### The ionisation energy of Al2PN (P3m1) as a function of thickness of a film with (11-20) faces

We want to find the thickness of a film with (11-20) faces at which Al2PN (P3m1) has an ionisation energy of 5.81 eV, to within 0.03 eV. The calculations use HSE06 in Quantum ESPRESSO 7.5. Before these calculations, the crystal structures were relaxed with a different method, PBE. Only the settings 3.5, 5.2, 7 and 8.7 Å can actually be computed here.

At 5.2 Å, the first result is 5.88 eV.

This lies above the target. To see which way the value moves, we run at 7 Å as well and get 5.81 eV. This is within the tolerance, and no further runs are needed.